### Tuning the minimum direct gap of BaO (rock salt) by pressure

For BaO (rock salt), the pressure is sought that gives a minimum direct gap of 1.55 eV, with a tolerance of 0.01 eV. All runs use PBEsol in VASP 6.6.1. The available settings are limited to 0, 1.5, 3 and 6 GPa, and each run uses one of these.

First setting: 0 GPa. Result: 1.83 eV.
The first run used an end setting of the range and its result was too high, so only settings on one side remain. The next is 3 GPa, which gives 1.69 eV.
Estimate (straight line through the last two runs): about 6.0 GPa. Next run at 6 GPa, nearest available. Result: 1.55 eV.
That lies within the tolerance, and no further runs are needed.